**Screening crystals of four elements for a given transverse speed of sound**

The aim of this search is a transverse speed of sound of 3.572 km/s within 0.090 km/s among 13 crystals of four elements. The transverse speed of sound of each candidate was calculated individually with PBE in VASP. Each candidate's mean nearest-neighbour distance was already available from earlier calculations. I list them here.

| candidate | structure | mean nearest-neighbour distance (Å) |
|---|---|---|
| BaSrHf2O6 | Fm-3m | 2.26 |
| Li2TaSbO6 | R3 | 1.98 |
| Mg3Zn2CdTe6 | P3m1 | 2.75 |
| AlGa2InO6 | R3 | 1.95 |
| KTa2AgO6 | P4/mmm | 2.17 |
| Li2NbSbO6 | R-3 | 1.99 |
| YSc2AlN4 | P2/m | 2.23 |
| Sc3AlGa2N6 | C2/m | 2.15 |
| CuSnPF | P4/mmm | 2.26 |
| MgZnRh4O8 | F-43m | 2.04 |
| VCu3SeS3 | R3m | 2.26 |
| AlAgRhRu | F-43m | 2.68 |
| Al2GaInSb4 | Pmm2 | 2.71 |

Earlier results for crystals of four elements show that those with a larger mean nearest-neighbour distance mostly have a lower transverse speed of sound. I used this to guide the choice of the next candidate.

Starting with Li2TaSbO6, I obtain 3.999 km/s. Because this is too high, I picked Sc3AlGa2N6 next, with a larger mean nearest-neighbour distance (2.15 Å). The calculation yields 4.623 km/s. The result for Sc3AlGa2N6 moved away from the target, contrary to the rule of thumb, so the mean nearest-neighbour distance is clearly not the only factor. I continued the search from here. To bring the result down, I turned to BaSrHf2O6, which has a larger mean nearest-neighbour distance of 2.26 Å. Its result is 3.604 km/s. This crystal is therefore the one I was looking for.